Search among 11 crystals of three elements for a minimum direct gap of 1.231 eV, within 0.100 eV. Method: r2SCAN in VASP 6.6.1, one candidate per run. Structures: relaxed with PBE prior to these calculations.

For each candidate the mean atomic mass is known in advance:

| candidate | structure | mean atomic mass (u) |
|---|---|---|
| La3AlO6 | P3m1 | 53.97 |
| LiNbO3 | C2/m | 29.57 |
| Cs2SnI6 | Fm-3m | 127.33 |
| Pb2SeS | P4/mmm | 131.36 |
| KSbSe2 | P2/c | 79.70 |
| AlGaS3 | R32 | 38.58 |
| AlIn3As4 | P-43m | 83.89 |
| Al2GaN3 | Cm | 27.62 |
| Sr3Ti2O7 | I4/mmm | 39.22 |
| BaTiO3 | cubic perovskite | 46.64 |
| CaHfO3 | cubic perovskite | 53.31 |

The choice relies on earlier results for crystals of three elements: where the mean atomic mass is higher, the minimum direct gap is mostly smaller.

LiNbO3 is calculated first: 4.093 eV. A candidate with a higher mean atomic mass should bring the value down. The next one is AlIn3As4, whose mean atomic mass is 83.89 u, and it gives 0.468 eV. From a straight line through the last two points, the target corresponds to a mean atomic mass of about 72.46 u. KSbSe2, at 79.70 u, comes nearest among those left and yields 1.480 eV. No remaining candidate has a mean atomic mass between 79.70 u and 83.89 u, the range implied by the results so far and by the search rule. The search therefore ends without a match. Closest value: 1.480 eV, for KSbSe2.